**Finding a crystal with a given substitution energy among carbon-doped crystals that contain nitrogen**

The question is which of 14 carbon-doped crystals that contain nitrogen has a substitution energy of 1.933 eV within 0.100 eV. To answer it, we calculate the substitution energy with PBEsol in VASP 6.6.1, taking the candidates one by one. The following table summarises the change in volume per atom for all candidates, as obtained in earlier calculations.

| candidate | crystal structure | defect | change in volume (%) |
|---|---|---|---|
| Sc5InN6 | P-3m1 | C-doped, cell of 36 atoms | 0.6 |
| WN | WC type | C-doped, cell of 36 atoms | 0.1 |
| HfWN2 | P-6m2 | C-doped, cell of 36 atoms | 0.1 |
| YGa4InN6 | P3m1 | C-doped, cell of 36 atoms | 0.4 |
| AlGa2AsN2 | P3m1 | C-doped, cell of 24 atoms | -0.2 |
| Zr4HfN5 | R-3m | C-doped, cell of 30 atoms | 0.5 |
| ZrCdN2 | R-3m | C-doped, cell of 28 atoms | 0.5 |
| Si3Sn3N8 | P-6 | C-doped, cell of 28 atoms | 1.6 |
| V3Ga3N8 | P-6 | C-doped, cell of 28 atoms | 0.5 |
| Ta5NbN6 | Pmm2 | C-doped, cell of 24 atoms | 0.4 |
| LaBN2 | P-1 | C-doped, cell of 24 atoms | 0.8 |
| TaNb3N4 | Cm | C-doped, cell of 24 atoms | 0.3 |
| YSc3AlN5 | Cm | C-doped, cell of 30 atoms | 0.7 |
| ZrHf2TiN4 | I4/mmm | C-doped, cell of 32 atoms | 0.5 |

Since earlier results for carbon-doped crystals that contain nitrogen mostly pair a larger change in volume per atom with a higher substitution energy, we can use the change in volume per atom to steer the search among these candidates.

We start with C-doped AlGa2AsN2, whose substitution energy comes out as 1.033 eV.

As the last result is too low, we pick C-doped WN, whose change in volume per atom of 0.1 % is larger, and find -0.315 eV.

The rule of thumb fails for C-doped WN, whose result lies further from the target, and this reminds us that the change in volume per atom is not the only influence. We carry on with the search. Since the value is too low, the search turns to a larger change in volume per atom, choosing C-doped YSc3AlN5 (0.7 %). It gives 4.245 eV.

This is too high, so a crystal with a smaller change in volume per atom is chosen next: C-doped TaNb3N4, with a change in volume per atom of 0.3 %. It gives 1.979 eV.

That falls within the tolerance, so the search ends here with this crystal after four runs.